# Choosing the thickness of a hydrogen-capped film with (110) faces that gives SiGe (zinc blende) a wanted band gap

The question here is at which thickness of a hydrogen-capped film with (110) faces the band gap of SiGe (zinc blende) reaches 1.6 eV, within 0.1 eV, and we answer it with PW91 calculations in SIESTA 5.4.2. The geometries used here come from an earlier relaxation with PBE. We're limited here, because the only settings available for a run are 4, 6, 7.9 and 9.9 Å.

Beginning at 4 Å, the result is 2.3 eV. The first run lay at the limit of the available settings, and its value is too high. Of the settings left, 6 Å is taken next. The result is 1.6 eV. This lands close enough to 1.6 eV, so we are done after two runs.